The aim is to find the biaxial strain in the (100) plane at which the volume per atom of Sr2HfRuO6 (C2/m) reaches 12.864 Å³, within 0.020 Å³. Calculations with PBEsol in VASP are used to answer this. Runs can be carried out at -1, -0.5, 0, +0.5 and +1 %, and at no other settings.

The search begins at 0 %, where the result is 12.677 Å³. As the result is too low and stretching a crystal usually gives it more volume, the search moves to +0.5 %. That run gives 12.773 Å³. A linear estimate based on the last two results gives about +0.97 %. At +1 %, the nearest available setting, the value is 12.869 Å³. The result is close enough to the target value of 12.864 Å³, so the search ends after three runs.